Out of 14 crystals of four elements, one with an effective electron mass of 0.35 mₑ is wanted, within 0.06 mₑ. The effective electron mass of each candidate is calculated separately, with r2SCAN in VASP. All calculations used structures that had been relaxed beforehand with PBE. For each candidate, the minimum direct gap has been calculated before. These values are collected in the table below.

\begin{tabular}{lr}
\hline
candidate & minimum direct gap (eV) \\
\hline
SrLi3AlTe4 (P-43m) & 1.94 \\
TaPb2BiO6 (Pmm2) & 2.13 \\
Sr2ZrSi2O8 (P4bm) & 4.45 \\
Al2GaSb2As (P3m1) & 0.45 \\
AlGaIn2O6 (P-6m2) & 2.49 \\
ZnCd3Se2S2 (Pm) & 1.09 \\
Al2Ga2InAs5 (Cm) & 1.00 \\
SiGe2SnO8 (Pmmm) & 1.84 \\
CaSn2PbO6 (Pmm2) & 2.63 \\
NaLiSO4 (P6\_3) & 5.58 \\
YGaIn2N4 (Cm) & 0.87 \\
LaYBr3Cl3 (P-6) & 3.90 \\
Li2NbPO6 (R3) & 3.64 \\
Ti2AgSbO6 (R3) & 2.86 \\
\hline
\end{tabular}

Earlier results for crystals of four elements show that those with a larger minimum direct gap mostly have a larger effective electron mass. This guides the choice of candidates.

The search begins with Ti2AgSbO6. Its effective electron mass is 1.40 mₑ.

The result is above the target. We therefore move to a crystal with a smaller minimum direct gap, namely Al2Ga2InAs5 (1.00 eV), which gives 0.07 mₑ.

A straight line through the last two results puts the target at a minimum direct gap of about 1.39 eV. Of the candidates left, ZnCd3Se2S2 comes nearest, at 1.09 eV, and it gives 0.13 mₑ.

Since the value is too low, the next choice is SrLi3AlTe4, with a larger minimum direct gap of 1.94 eV. The result is 0.33 mₑ.

That value is close enough to 0.35 mₑ, so this crystal is the one sought, found after four runs.